Search among crystals of two elements for a target density

This search covers 15 crystals of two elements. It looks for a density of 9.124 g/cm³, within 0.200 g/cm³. Each run is an SCAN calculation in VASP for a single candidate.

The table lists the known mean atomic mass of each candidate.

```
candidate            mean atomic mass (u)
BeTe (wurtzite)                        68
InAg (P3m1)                           111
NiGe (CsCl type)                       66
Rb3Sr (Cu3Au type)                     86
RuSi (rock salt)                       65
TaC (P-62m)                            96
PdS (P4_2/mmc)                         69
TiAl (P4/mmm)                          37
MgPd (CsCl type)                       65
ZrV2 (cubic Laves)                     64
PbSe (CsCl type)                      143
ScTa (P4/mmm)                         113
V2Co (antifluorite)                    54
RuO2 (rutile)                          44
Si3Sn (R3m)                            51
```

Earlier results cover crystals of two elements. Within this group, the density is mostly higher when the mean atomic mass is higher. This trend guides the next choice. First, ZrV2 is tried. Its density is 6.565 g/cm³. The result falls short. The search moves to a higher mean atomic mass. The candidate is Rb3Sr, at 86 u. The result is 1.766 g/cm³. The result for Rb3Sr moved away from the target. This goes against the rule of thumb. The mean atomic mass is not all that counts. Since the value is too low, PbSe follows. Its mean atomic mass of 143 u is higher. The calculation gives 9.047 g/cm³. This crystal is the one sought. The search ends after three runs.